Which share of Ti replaced by Co brings the density of Ti (fcc) to 5.53 g/cm³? We accept anything within 0.20 g/cm³. To find out, we run PET-OMat-S in UPET. There are runs at 0, 25, 50 and 100 %. Those are the only settings we can use.

The search begins at 100 %, which gives 9.00 g/cm³. With the extreme setting yielding an excessive value in the first run, the remaining candidates all lie on a single side. The subsequent calculation at 50 % returns 6.69 g/cm³. Use the last two points for a linear estimate. That gives about 25 %. The available setting nearest to it is 25 %, with 5.52 g/cm³. This is close enough to 5.53 g/cm³. We are done, after three runs.